**Setting the strain along [100] under uniaxial stress to reach a chosen density in Cu3AuSn4 (P2/m)**

This section looks at the density of Cu3AuSn4 (P2/m). We look for the strain along [100] under uniaxial stress where it equals 9.16 g/cm³, within 0.01 g/cm³. All runs use PBEsol in GPAW 26.7.0. The runs are limited to -1.5, 0, +1.5 and +3 %.

The first run is at +3 %. It gives 9.11 g/cm³.

The result was too low, so the setting had to change. From physics, stretching a crystal usually lowers its density. This points to 0 %, which gave 9.23 g/cm³.

We draw a straight line through the last two results. It meets the target at about +1.7 %. So we run at +1.5 %, the closest available setting, and get 9.17 g/cm³.

This is within the tolerance of the target, so the search ends.